To find the share of P replaced by As at which Fe3NiP2 (Pmn2_1) attains a lattice parameter c of 6.5879 Å, within 0.0100 Å, we performed a series of MACE-MPA-0 calculations with MACE. Since runs are possible only at 0, 25, 50 and 75 %, the answer is restricted to these values.

The search started from 50 %, which gives a value of 6.7500 Å.
This value is too high, and since a single run does not show in which direction to proceed, a second calculation was performed at 75 %, giving 6.8710 Å.
A straight line through the last two results reaches the target at about 17 %. The nearest available setting is 25 %, which gives 6.6975 Å.
The last step moved the value in the right direction but not far enough, so we continued to 0 %, which gives 6.5931 Å.
This value lies within the tolerance, so the search was complete after four runs.